### Band gap of Ge2SiN4 (I-42d) as a function of biaxial strain in the (100) plane

Here the band gap of Ge2SiN4 (I-42d) should come out at 3.216 eV, within 0.006 eV. The unknown is the biaxial strain in the (100) plane. We search for it with r2SCAN runs in VASP. We can only run the calculations at -2.25, -1.5, -0.75 and 0 %.

Run one, at 0 %, returns 3.127 eV. Starting at an extreme setting gave a value that was too low. Only one direction is now open. The next run uses -1.5 % and returns 3.212 eV. This is within the tolerance, so the search ends.